Which strain along [010] under uniaxial stress brings TiAl2 (Cmmm) to the target mean nearest-neighbour distance?

We want the strain along [010] under uniaxial stress that brings the mean nearest-neighbour distance of TiAl2 (Cmmm) to 2.7238 Å, allowing 0.0020 Å either way. Calculations with r2SCAN in the unnamed plane-wave code settle this. The workflow supports runs at -1, 0, +1 and +2 % and at no other settings.

We start at +1 %, which gives 2.7286 Å.

The value so far is too high. Since stretching a crystal usually moves its atoms apart, the next setting to try is 0 %, which gave 2.7204 Å.

This one does not resolve. The target, 2.7238 Å, falls between the results for the neighbouring settings 0 % and +1 %, and both are outside the tolerance. 0 % is the closer of the two, giving 2.7204 Å. A straight-line estimate places the target at about +0.4 %.